### A screen of films with (100) faces that contain aluminium for a chosen density of states near the Fermi level

The aim is to find, among 10 films with (100) faces that contain aluminium, a crystal with a density of states near the Fermi level of 0.98 states/eV per atom, accepted within 0.02 states/eV per atom. Each candidate is calculated separately with PBEsol, using Quantum ESPRESSO. Before the search begins, the mean nearest-neighbour distance of each candidate is taken from earlier calculations and listed in the table that follows.

```
candidate        crystal structure                     film  mean nearest-neighbour distance (Å)
NbAl3(100)                  I4/mmm                    3.8 Å                                2.637
Ti2AlCo4Ag(100)               Cmmm                   15.1 Å                                2.449
Al6CuRu2(100)                 C2/m                    4.2 Å                                2.569
AlCoPt(100)                   I4mm                    6.9 Å                                2.405
ScTaAl2(100)                Pmn2_1                    7.6 Å                                2.731
Al4Ni3Pt(100)                 Cmmm                   11.6 Å                                2.468
TiAl3(100)                  I4/mmm                    3.8 Å                                2.684
AlNi3Ge2(100)                    –   8 Å, Al at the surface                                2.337
AlNi3Si2(100)                    –   8 Å, Al at the surface                                2.280
Ti3AlSi2(100)                    –  10 Å, Al at the surface                                2.468
```

In earlier results for films with (100) faces that contain aluminium, the density of states near the Fermi level mostly rises with the mean nearest-neighbour distance, so that a larger mean nearest-neighbour distance goes with a higher density of states near the Fermi level. The candidates are chosen accordingly.

1. The search begins with TiAl3(100), which gives 1.06 states/eV per atom.
2. Because the value is too high, the search turns to NbAl3(100), which has a smaller mean nearest-neighbour distance (2.637 Å). The calculation gives 0.99 states/eV per atom.

This value matches 0.98 states/eV per atom within the tolerance, so this crystal is the one that was looked for.